A maximum zone-centre phonon frequency without LO shift of 245 cm⁻¹, within 3 cm⁻¹, is the target. The 8 candidates are crystals with the half-Heusler structure that contain tin, and each is calculated individually with PBE in SIESTA. For all candidates, the mean atomic mass is known in advance. It is listed in the following table.

| candidate | mean atomic mass (u) |
|---|---|
| HfPtSn | 164 |
| HfNiSn | 119 |
| TiNiSn | 75 |
| ZrNiSn | 90 |
| MgCuSn | 69 |
| MgAuSn | 113 |
| LiMgSn | 50 |
| HfAgSn | 135 |

The choice of candidates rests on earlier results for crystals with the half-Heusler structure that contain tin. In these, the maximum zone-centre phonon frequency without LO shift is mostly lower where the mean atomic mass is higher.

The first candidate, TiNiSn, gives 227 cm⁻¹. Since the result is too low, MgCuSn is chosen next for its lower mean atomic mass of 69 u. It yields 244 cm⁻¹. This crystal is therefore the one that was sought.